This search covers 15 crystals that contain indium and looks for an elastic constant C12 of 110.39 GPa within 4.00 GPa, using PET-MAD-S 1.6+D3(BJ) as implemented in UPET for one candidate after another. Earlier calculations give the volume per atom for each candidate, as listed below.

| candidate | volume per atom (Å³) |
|---|---|
| AlIn6As7 (R3m) | 27.17 |
| AlGa2InSb4 (P3m1) | 30.03 |
| InSbTe2S (R3m) | 28.80 |
| Y2ScInN4 (I-4m2) | 13.25 |
| ScAl2InN4 (R-3m) | 9.96 |
| GaInTeSe (P-6m2) | 29.73 |
| InSb (wurtzite) | 34.39 |
| ZnInAsSe (R3m) | 25.38 |
| Sc2InN3 (P-3m1) | 11.56 |
| GaInS2 (R3m) | 23.70 |
| Ga3In2SbAs4 (I-4m2) | 25.73 |
| ScAl2InN4 (R3m) | 9.97 |
| In2SeS (P6_3mc) | 27.84 |
| In5SbAs4 (I-4m2) | 29.18 |
| YSc2InN4 (R-3m) | 12.29 |

A useful guide for crystals that contain indium: in earlier results, a larger volume per atom mostly came with a lower elastic constant C12. We choose candidates with this in mind.

We begin with GaInTeSe and obtain 21.45 GPa. That is too low, so next we take a crystal with a smaller volume per atom: Sc2InN3, whose volume per atom is 11.56 Å³. It gives 105.93 GPa. Fitting a straight line to the last two results gives an estimated volume per atom of 10.60 Å³. ScAl2InN4 (R3m), at 9.97 Å³, is the best match left. It yields 153.37 GPa. This search ended without a match. Going by the results so far and the rule that guided the search, the crystal we want should have a volume per atom between 9.97 Å³ and 11.56 Å³, but none of the candidates we have not yet tried falls in that range. The closest we came was Sc2InN3, at 105.93 GPa.